## Tuning the density of Ga5Sb4As (I-4m2) by biaxial strain in the (110) plane

Question: at which biaxial strain in the (110) plane does the density of Ga5Sb4As (I-4m2) reach 5.20 g/cm³, within 0.01 g/cm³? Calculations with MACE-MPA-0 in MACE 0.3.16 are used to answer it. Only the following settings can be checked: -1, 0, +1 and +2 %.

The first run, at 0 %, gives 5.29 g/cm³.

At this stage the value is too high. Given that stretching a crystal usually lowers its density, +2 % is the setting to try. It returns 5.20 g/cm³. The result meets the target (5.20 g/cm³) within tolerance. Search complete.